# Finding the strain along [010] under uniaxial stress that gives Sn3Te2Se (C2/m) a target transverse strain

At which strain along [010] under uniaxial stress does the transverse strain of Sn3Te2Se (C2/m) come to -0.47 %, within 0.05 %? To answer this, r2SCAN calculations are run in VASP at several settings. No run can be made at settings other than -1.6, -0.8, +0.8 and +1.6 %.

A first run is made at -0.8 %. It gives 0.25 %. The current result is too high. Since a crystal that is stretched in one direction usually shrinks across it, the next setting is chosen on the side that corrects this, which is +0.8 %. It gives -0.23 %. A linear estimate from the last two results places the target near +1.60 %. The next run is therefore at +1.6 %, the closest setting available, and it gives -0.46 %. That is close enough to the target of -0.47 %, and the search stops after three runs.